Among 12 crystals that contain antimony, the aim is a shear modulus of 25 GPa within 1 GPa. Candidates are calculated one after another with PET-OMat-S in UPET. The table below lists the mean nearest-neighbour distance of each candidate, taken from earlier calculations.

```
candidate       structure  mean nearest-neighbour distance (Å)
Fe4SbAs3S4             P1                                 2.26
MgSb2              P2_1/m                                 2.96
Ga4In4BiSb3As4        R3m                                 2.59
NaSbTe2            P4/mmm                                 3.11
SrSbH                 R3m                                 2.15
In6SbAs5             P3m1                                 2.69
Al2In3BSb3P3         P31m                                 2.35
Ge3Sb4             P6_3/m                                 2.75
GaIn4Sb4As           R-3m                                 2.94
In2SbAs             P-4m2                                 2.75
Co3NiSb3As5            Pm                                 2.41
Ag3SbTe4            Pm-3m                                 2.99
```

Among crystals that contain antimony, a larger mean nearest-neighbour distance has mostly gone with a lower shear modulus in earlier results, and the search uses this as a guide.

A first calculation, for Ag3SbTe4, yields a shear modulus of 15 GPa. With the value below the target, GaIn4Sb4As is tried next for its smaller mean nearest-neighbour distance of 2.94 Å. The result is 14 GPa. Contrary to the rule of thumb, the result for GaIn4Sb4As is further from the target. The mean nearest-neighbour distance alone does not settle the matter, and the search proceeds. Since the result is too low, the next candidate has a smaller mean nearest-neighbour distance. In2SbAs, with 2.75 Å, gives 21 GPa. The last two results, joined by a straight line, point to a mean nearest-neighbour distance of about 2.64 Å. Taking In6SbAs5 (2.69 Å), the closest remaining, gives 23 GPa. According to a straight line through the last two results, the target corresponds to a mean nearest-neighbour distance near 2.63 Å. Ga4In4BiSb3As4, whose mean nearest-neighbour distance of 2.59 Å is closest among those left, yields 25 GPa. With this crystal found, the search is complete after five runs.